I ask at which biaxial strain in the (0001) plane the in-plane stress of PdIr (R-3m) reaches 10.748 GPa, within 1.000 GPa, and answer it with r2SCAN calculations in VASP. The available settings are limited to -2.4, -1.2, +1.2 and +2.4 %. No other settings can be run.

At -1.2 % the result is -7.044 GPa. Because more stretching needs more tensile stress, a value that is too low tells me which side to search. I choose +2.4 % and obtain 11.275 GPa. The result falls inside the tolerance, and I stop the search at this point. The runs, interpolated, place the exact value 10.748 GPa near +2.30 %.